The search ran over 8 crystals that contain aluminium, looking for a bulk modulus of 172.93 GPa within 5.00 GPa. Candidates were calculated one after another with PBE in the unnamed code.

From earlier calculations we already had the volume per atom of each candidate, listed below.

\begin{tabular}{lrr}
\hline
candidate & structure & volume per atom (Å³) \\
\hline
Al2Ga3BiAs4 & R3m & 25.4 \\
Al6Sb3As2P & P31m & 26.2 \\
Al3In3Sb2AsP3 & Pmm2 & 26.7 \\
Y2AlIn5 & I4/mmm & 24.2 \\
LaAl3Pd & I4mm & 20.7 \\
AlIn5N6 & P31m & 15.0 \\
Ti6AlN7 & C2/m & 9.4 \\
Al2Ga2AsN3 & R3m & 13.5 \\
\hline
\end{tabular}

For crystals that contain aluminium, earlier results suggested that when the volume per atom was larger, the bulk modulus was mostly lower. That steered the choice.

1. First up was Al6Sb3As2P. Its bulk modulus was 57.78 GPa.
2. Since the result was below the target, we moved to a smaller volume per atom and took Al2Ga2AsN3 (13.5 Å³), which gave 125.38 GPa.
3. With the result below the target, we chose Ti6AlN7, which had a smaller volume per atom at 9.4 Å³, and got 270.96 GPa.

Here is how this one ended. We were aiming for 172.93 GPa, and by then the results and the search rule had narrowed the volume per atom to the range from 9.4 Å³ to 13.5 Å³. None of the candidates still untried fell inside it, so the search stopped. The closest value came from Al2Ga2AsN3, with 125.38 GPa.